**Finding the biaxial strain in its plane that gives TiSe2 (single layer) a chosen density of states near the Fermi level**

Which biaxial strain in its plane gives TiSe2 (single layer) a density of states near the Fermi level of 0.29 states/eV per atom, within 0.01 states/eV per atom? This is found by calculation, with PBE in CP2K 2026.2. The choice is restricted to -1.2, 0, +1.2 and +2.4 %.

At +2.4 %, the first calculation gives 0.20 states/eV per atom. Since the first run sat at the edge of the available settings and its value was too low, the remaining settings all lie on one side. Of these, 0 % is tried next and gives 0.26 states/eV per atom. A straight line through the two latest points meets the target at roughly -1.2 %. Next is -1.2 %, the nearest available, giving 0.29 states/eV per atom. That is within the tolerance, so the search ends here.